Among 9 crystals of space group P-62m that contain selenium, one was sought whose band gap came to 1.07 eV, to within 0.05 eV. The candidates were calculated one by one with PBEsol, using Quantum ESPRESSO 7.5.

Previous calculations supplied the volume per atom of all candidates, which are set out in the following table.

```
candidate  volume per atom (Å³)
K5AgSe3                    35.6
V3P2Se3                    15.7
KSe                        33.2
K5NaSe3                    35.0
Sc3Se3N                    19.4
Cs5NaSe3                   43.9
Rb5NaSe3                   39.8
V3As2Se3                   17.1
V3Sb2Se3                   19.4
```

Earlier results for crystals of space group P-62m that contain selenium had shown that those with a larger volume per atom mostly had a larger band gap, and this guided the choice. For V3As2Se3, the first candidate, the band gap was 0.00 eV. This was too low, so a crystal with a larger volume per atom was taken next: K5AgSe3, whose volume per atom was 35.6 Å³. It gave 1.05 eV. This crystal matched the target, and the search was complete after two runs.